### Which of the crystals that contain cadmium has the effective electron mass we want

Among 11 crystals that contain cadmium, is there one whose effective electron mass comes to 0.08 mₑ, within 0.02 mₑ? The effective electron mass of each candidate is worked out in turn, using revPBE in SIESTA.

Earlier calculations already give the minimum direct gap of each candidate, as the table below shows.

```
candidate     structure  minimum direct gap (eV)
CaCdSeS            Pmm2                    1.874
HfCdSi2O7            C2                    3.697
Mg3Cd2Te3Se2         Cm                    1.448
CdSnSeS            Pmm2                    1.173
CdSi2PbO7            C2                    0.885
TiCdSi2O7            C2                    2.890
Mg2ZnCdSe4           Pm                    1.703
BeCd2HgSe4           Pm                    0.571
ZnBeCd2Se4           Pm                    1.076
CdSnF6              R-3                    3.635
Cd4Pb2TeS5         P3m1                    1.216
```

Earlier results for crystals that contain cadmium show that those with a larger minimum direct gap mostly have a larger effective electron mass as well, which helps to guide the choice.

Beginning with CdSnSeS, we obtain an effective electron mass of 0.36 mₑ. Since the value is above the target, a crystal with a smaller minimum direct gap comes next. BeCd2HgSe4, whose minimum direct gap is 0.571 eV, yields 0.08 mₑ. That settles it: this is the crystal that meets the target of 0.08 mₑ.